### Finding the share of Se replaced by I that gives BeSe (zinc blende) a chosen maximum gap near the Fermi level

For BeSe (zinc blende), we search for the share of Se replaced by I that brings the maximum gap near the Fermi level to 2.764 eV, accepting any result within 0.060 eV. All runs use r2SCAN in VASP. Runs are available at 0, 3.7, 6.25 and 12.5 % and at no other settings.

A first calculation at 3.7 % returns 3.118 eV.

The value lies above the target. One point does not show the direction of change, so we try 6.25 % next and get 2.765 eV. With this result inside the tolerance, we stop after two runs.